Here the task is to find the pressure that brings the lattice parameter a of Si7Sn (R3) to 9.484 Å, with a tolerance of 0.010 Å. The runs are done with PBEsol in VASP 6.6.1. My calculations are limited to the following settings: 0, 1.5, 3, 4.5 and 6 GPa.

Starting at 0 GPa, I find 9.659 Å. The value so far is too high. Since pressure usually shortens the lattice parameters, I move to 1.5 GPa, which gives 9.598 Å. A straight line through the last two runs reaches the target at about 4.3 GPa. The nearest setting available is 4.5 GPa, which gives 9.485 Å. This is near enough to 9.484 Å, and the search is finished.